We want the biaxial strain in the (0001) plane at which Zr2CN (R-3m) has a strain normal to the plane of 0.627 %, within 0.060 %. To find it, runs are made with PET-MAD-S 1.6 in UPET 0.3.1. The choice of settings is limited to -1, -0.5, +0.5 and +1 %, and no further values can be calculated.

A first calculation at -0.5 % yields 0.314 %. The current value is too low. It is known that a crystal that is stretched in a plane usually gets thinner across it, so the appropriate next step is -1 %, for which the value is 0.625 %. This is within the tolerance of the target, and the search is complete.